Which of 10 crystals that contain yttrium has an effective electron mass of 0.63 mₑ, to within 0.03 mₑ? To answer this, the effective electron mass is calculated for one candidate at a time, with rSCAN in VASP 6.6.1. Before these calculations, the structures were relaxed with PBEsol. The table below lists the minimum direct gap of each candidate, taken from earlier calculations.

| candidate | minimum direct gap (eV) |
|---|---|
| Y2Ga3N5 (I4/mmm) | 0.885 |
| LaYAl2O6 (I-42m) | 4.209 |
| LaYSc2O6 (I-42m) | 3.753 |
| YScAl2O6 (Fm-3m) | 2.118 |
| LuYAl2O6 (Fm-3m) | 3.529 |
| Y2In3N5 (I4/mmm) | 1.107 |
| YNbO4 (Cmmm) | 2.856 |
| YSc4In2N7 (Cm) | 1.296 |
| LaYAl2O6 (Fm-3m) | 3.643 |
| La5YO9 (R3) | 4.413 |

The choice is guided by earlier results for crystals that contain yttrium, in which those with a larger minimum direct gap mostly have a larger effective electron mass as well.

The search begins with LaYAl2O6 (Fm-3m), for which the calculation gives 0.51 mₑ. Since the value falls short of the target, the next candidate should have a larger minimum direct gap. This is LaYAl2O6 (I-42m), at 4.209 eV, which yields 0.64 mₑ. Since this agrees with 0.63 mₑ, the crystal sought has been found, after two runs.